At which biaxial strain in the (0001) plane does the volume per atom of MgZn2O3 (P-3m1) reach 9.994 Å³, within 0.030 Å³? We answered this with calculations using PBEsol in VASP. The available runs are restricted to 0, +1.5, +3 and +4.5 %, and intermediate settings were not computed.

The search began at 0 %, where the value is 9.614 Å³. Given that stretching a crystal usually gives it more volume, a value that is too low points toward +3 %, and the run there gave 9.983 Å³. The result falls within the tolerance, so no further runs are needed. In total the search took two runs.